# Screening of films that contain vanadium for a target density of states near the Fermi level

The question addressed was which of 13 films that contain vanadium attains a density of states near the Fermi level of 0.84 states/eV per atom, within 0.04 states/eV per atom. The density of states near the Fermi level was calculated successively for single candidates, using PBE with GPAW. The candidates are listed below together with their mean nearest-neighbour distance, taken from earlier calculations.

```
candidate           crystal structure                     film  mean nearest-neighbour distance (Å)
VCo2NiSi2(100)                 Pmn2_1                    7.3 Å                                 2.26
TaVC2(10-10)                     R-3m                    5.3 Å                                 1.98
TaVP2(100)                       Imm2                    9.7 Å                                 2.39
VW(100)                          Cmmm                   10.8 Å                                 2.59
NbVAsP(100)                      Imm2                   10.0 Å                                 2.44
VAl(110)                       P4/mmm                   11.3 Å                                 2.63
VWO4(010)                        Cmmm                    6.9 Å                                 1.94
TiNb3V2(010)                        –  14 Å, Ti at the surface                                 2.67
VAl3(100)                      I4/mmm                    5.7 Å                                 2.66
NbVP2(010)                       Imm2                    8.2 Å                                 2.42
Hf5Nb3V2C10(11-20)                  –    8 Å, V at the surface                                 2.13
VAs(001)                         Pnma                    9.4 Å                                 2.45
VPt2(001)                           –  13 Å, Pt at the surface                                 2.70
```

In earlier results for films that contain vanadium, candidates with a larger mean nearest-neighbour distance mostly showed a higher density of states near the Fermi level as well. The search is directed accordingly. For Hf5Nb3V2C10(11-20), calculated first, the result was 0.30 states/eV per atom. The value falls short of the target. Accordingly, VW(100), whose mean nearest-neighbour distance is larger at 2.59 Å, was calculated next and yielded 1.43 states/eV per atom. A linear estimate from the last two results placed the target at a mean nearest-neighbour distance of about 2.35 Å. The nearest candidate left was TaVP2(100) (2.39 Å), which gave 0.69 states/eV per atom. A linear estimate from the last two results indicated a mean nearest-neighbour distance of about 2.43 Å. The nearest remaining candidate, NbVAsP(100) (2.44 Å), yielded 0.82 states/eV per atom. The target of 0.84 states/eV per atom is thus met within the tolerance, and the search is concluded after four runs.